### Al5Ga3Sb8 (Cm): density against share of Sb replaced by As

We look for the share of Sb replaced by As that brings the density of Al5Ga3Sb8 (Cm) to 4.155 g/cm³. A deviation of 0.020 g/cm³ is allowed. The method is PBE, in VASP. We can run the calculation at 0, 12.5, 62.5, 75 and 100 % only.

The first run is at 0 %. It gives 4.535 g/cm³.

The first run sat at an end of the range. Its value was too high. So only the settings on one side are left. We try 62.5 % next and get 4.326 g/cm³.

Right direction, not far enough. We continue to 75 % and get 4.282 g/cm³.

The last step went the right way, but not far enough. The next run is at 100 %, further on. It gives 4.145 g/cm³.

This is within the tolerance. The search ends.

Exactly 4.155 g/cm³ would follow at about 98.2 %, by interpolation between the runs.